**Choice of biaxial strain in the (100) plane for a set volume per atom of GeO2 (rutile)**

This entry seeks the biaxial strain in the (100) plane at which GeO2 (rutile) has a volume per atom of 9.683 Å³. A deviation of 0.009 Å³ is accepted. The runs use AM05 in SIESTA. The permitted settings are 0, +0.8, +1.6 and +2.4 %. Runs at other settings are not possible.

Starting at +1.6 % gives a value of 9.802 Å³. The value so far is too high. It is known that stretching a crystal usually gives it more volume. The next setting is chosen on the side this points to. That setting is 0 %. It gives 9.687 Å³. This value counts as a match for the target of 9.683 Å³. The search ends here.